Calculations with G0W0@PBE in VASP were used to find, among 13 crystals that contain lithium, one whose minimum direct gap is 7.62 eV, within 0.20 eV. One candidate was calculated at a time. Structural relaxation had been carried out beforehand with PBE+D3(BJ). The candidates are listed below together with their mean atomic mass, known from before.

```
candidate  structure  mean atomic mass (u)
LiYPCl           R3m                    41
Li2MgO2        P-3m1                    14
LiHO          P4/nmm                     8
LiInBr4         Cmmm                    74
LiAuICl         Pmm2                    92
LiYH2F2          R3m                    23
LiInNCl          R3m                    43
LiScBr4         Cmmm                    62
LiHO            Cmcm                     8
LiLaH2F2         R3m                    31
Li2P3           C2/m                    21
LiYNCl           R3m                    36
LiHO             R3m                     8
```

Earlier results for crystals that contain lithium show that those with a higher mean atomic mass mostly have a smaller minimum direct gap, and this was used to guide the choice of candidates.

For LiInNCl, the first candidate, the minimum direct gap came out as 1.84 eV. To bring the result up, LiHO (P4/nmm) was taken next, as its mean atomic mass of 8 u is lower. It gave 7.48 eV. This lies within the tolerance, and the search was stopped after two runs, with this crystal as the result.